The question was at which biaxial strain in the (10-10) plane GaAsO4 (P3_121) would have a volume per atom of 13.85 Å³, to within 0.02 Å³. Calculations with PBEsol in VASP 6.6.1 were used to answer it. Because runs were possible at -0.8, 0, +0.8 and +1.6 % only, the search was restricted to this set of settings.

The search began at +0.8 %, with a result of 13.98 Å³. At this point the value was too high. From physics, stretching a crystal usually gives it more volume. Following this, 0 % was run next and gave 13.85 Å³. This was within the tolerance of the target, so the search ended.